The aim of this search is to identify, among 12 crystals that contain rubidium, one whose effective electron mass equals 0.546 mₑ to within 0.010 mₑ. Each candidate was calculated individually with FLEUR MaX-R8.1 at the PBE level.

The following table lists, for each candidate, the band gap established in earlier calculations.

| candidate | structure | band gap (eV) |
|---|---|---|
| RbCaScN2 | P-4m2 | 1.12 |
| RbKCa2F6 | Fm-3m | 6.28 |
| RbCdF3 | cubic perovskite | 3.16 |
| Rb2PtS2 | Immm | 1.18 |
| Rb4SnS4 | P-43m | 1.92 |
| Cs3RbF4 | Cmmm | 5.24 |
| RbNa3F4 | Imma | 4.79 |
| CsRbCaZnBr6 | F-43m | 2.54 |
| Rb5ICl4 | P4/mmm | 3.85 |
| RbMg2AsS | I-4m2 | 0.85 |
| RbMgScN2 | P-4m2 | 1.29 |
| RbKMg2F6 | Fm-3m | 6.94 |

The choice of the next candidate draws on earlier results for crystals that contain rubidium, in which a larger band gap was mostly accompanied by a larger effective electron mass. The calculation for Rb5ICl4, the first candidate, gives 0.429 mₑ. This is too low, so a crystal with a larger band gap was chosen next: RbKCa2F6, with a band gap of 6.28 eV. It gives 0.542 mₑ. Its value matches the target of 0.546 mₑ within the tolerance, so this is the crystal being looked for.